A step-by-step search among crystals of space group P-4m2 that contain selenium for a target elastic constant C33

Our task is to find a crystal. It should have an elastic constant C33 of 60 GPa, within 1 GPa. The candidates are 10 crystals of space group P-4m2 that contain selenium, and we calculate them one by one with r2SCAN in VASP 6.6.1. We already know the mean nearest-neighbour distance for every candidate from earlier calculations. Here they are.

```
candidate	mean nearest-neighbour distance (Å)
TlCuSe2	2.493
InCuSe2	2.474
MgHgSe2	2.599
GaAgSe2	2.488
Al3CuAs2Se2	2.431
HgCdSe2	2.664
Cd4Te3Se	2.781
CsKMgSe2	2.998
Hg4Te3Se	2.793
CsKCdSe2	3.037
```

The mean nearest-neighbour distance is a good guide here. For crystals of space group P-4m2 that contain selenium, earlier results show that a larger mean nearest-neighbour distance mostly means a lower elastic constant C33. We choose candidates with this in mind.

The first candidate is Al3CuAs2Se2. Its elastic constant C33 comes out as 105 GPa. This result is too high. So we pick a crystal with a larger mean nearest-neighbour distance. We choose CsKCdSe2, whose mean nearest-neighbour distance is 3.037 Å. It gives 49 GPa. This result is too low. So we pick a crystal with a smaller mean nearest-neighbour distance. We choose CsKMgSe2, whose mean nearest-neighbour distance is 2.998 Å. It gives 48 GPa. Here the rule of thumb fails. CsKMgSe2 moved us away from the target. The mean nearest-neighbour distance does not explain everything. We continue. Since the value is too low, the search moves to a smaller mean nearest-neighbour distance and takes Hg4Te3Se (2.793 Å), which yields 51 GPa. The result is below what we want. We turn to HgCdSe2, which has a smaller mean nearest-neighbour distance of 2.664 Å. Its calculation gives 61 GPa. That is a match. The crystal meets the target of 60 GPa, and the search ends after five runs.